A target maximum zone-centre phonon frequency without LO shift among crystals of three elements

This workflow searches 13 crystals of three elements for one whose maximum zone-centre phonon frequency without LO shift equals 159.9 cm⁻¹ to within 10.0 cm⁻¹, calculating candidates one after another with PET-OMat-S in UPET.

Each candidate's volume per atom has been calculated before, and the table below summarizes these results.

\begin{tabular}{lr}
\hline
candidate & volume per atom (Å³) \\
\hline
ZnPbTe2 (P6\_3mc) & 37.86 \\
Na3BiO4 (Cmmm) & 13.58 \\
SiC5N8 (R-3m) & 6.94 \\
Fe2CoPt (Pmm2) & 12.68 \\
WSnSe5 (I4mm) & 48.13 \\
Ge3Se2S (Immm) & 21.89 \\
TaNbMo (P3m1) & 17.37 \\
Ni2CN (P4/mmm) & 8.40 \\
NbGaPt (half-Heusler) & 18.71 \\
In4NiPd (P4/mmm) & 21.35 \\
TaW2Ge6 (C222) & 15.78 \\
ZrHf3N4 (Cmmm) & 11.77 \\
Zn2NiPt (Pmmm) & 13.39 \\
\hline
\end{tabular}

Since, among crystals of three elements, the maximum zone-centre phonon frequency without LO shift has mostly been lower where the volume per atom is larger, the workflow takes this into account when choosing the next candidate.

The first calculation, for Fe2CoPt, yields 256.4 cm⁻¹. With the last result too high, TaW2Ge6 is chosen next for its larger volume per atom of 15.78 Å³. Its calculation gives 248.8 cm⁻¹. Since the result lies above the target, a crystal with a larger volume per atom is taken next: NbGaPt, at 18.71 Å³, which gives 208.0 cm⁻¹. Drawing a straight line through the two most recent results places the target near a volume per atom of 22.16 Å³. The nearest remaining crystal is Ge3Se2S, at 21.89 Å³, which yields 171.3 cm⁻¹. This is too high, so the next candidate should have a larger volume per atom. The choice is ZnPbTe2, whose volume per atom is 37.86 Å³, and it gives 162.0 cm⁻¹. The calculation for ZnPbTe2 gives 162.0 cm⁻¹, which meets the target. In total, five runs were needed.